Among 11 crystals that contain aluminium we look for a crystal whose effective electron mass is 0.426 mₑ to within 0.020 mₑ. Each candidate is calculated separately with PBEsol, using SIESTA. For each candidate, the table lists the band gap obtained in earlier calculations.

| candidate | structure | band gap (eV) |
|---|---|---|
| AlIn4SbP4 | I-4 | 0.92 |
| AlGa2As2P | Imm2 | 1.28 |
| Al3AsP2 | P3m1 | 1.24 |
| AlGaSbAs | R3m | 0.43 |
| Y3AlO6 | Cm | 3.72 |
| LuTa2AlSe8 | Cm | 0.43 |
| YAl2InO6 | P-3m1 | 2.51 |
| LiAlO2 | R-3m | 6.17 |
| Al4SeC2S | I-4 | 1.35 |
| Al4GaSb5 | Cm | 1.01 |
| AlGaInN3 | Cm | 1.31 |

The choice is guided by a trend seen in earlier results for crystals that contain aluminium: where the band gap is larger, the effective electron mass is mostly larger. First, AlIn4SbP4 is calculated, with an effective electron mass of 0.071 mₑ. A candidate with a larger band gap should bring the value up. The next one is Y3AlO6, whose band gap is 3.72 eV, and it gives 0.440 mₑ. This crystal is the one sought, and the search ends.